For SnC (zinc blende), I'm looking for the pressure that gives a density of 7.19 g/cm³ ± 0.03 g/cm³, using PET-OMat-S in UPET. The settings we could run are 0, 4, 8 and 12 GPa. Nothing in between was computed.

At 8 GPa the result is 7.01 g/cm³.

The value so far is too low. Since pressure raises the density, the next run goes to 12 GPa, which gives 7.18 g/cm³.

This one is inside the tolerance, and the search ends with two runs.